Among 9 crystals of space group P4/nmm, a minimum direct gap of 3.5 eV (tolerance 0.1 eV) is sought. Each candidate is calculated in turn with LDA using VASP. The structures used here come from an earlier relaxation with PBE+D3(BJ). Known values of mean atomic mass for the candidates:

```
candidate  mean atomic mass (u)
BiClO                      86.8
BaBiS2F                    85.9
ZnSnO2                     54.0
CaPbF4                     53.9
CaBiS2F                    66.4
CaGeF4                     31.4
CdSnO2                     65.8
CaSnF4                     39.1
SrBiS2F                    75.9
```

The choice follows a trend seen in earlier results for crystals of space group P4/nmm: where the mean atomic mass is higher, the minimum direct gap is mostly smaller.

Run 1 is CaGeF4. Its minimum direct gap is 4.1 eV. The value is above the target, so CaSnF4 comes next. Its mean atomic mass, 39.1 u, is higher, and its result is 3.5 eV. This is the crystal that was looked for, after two runs.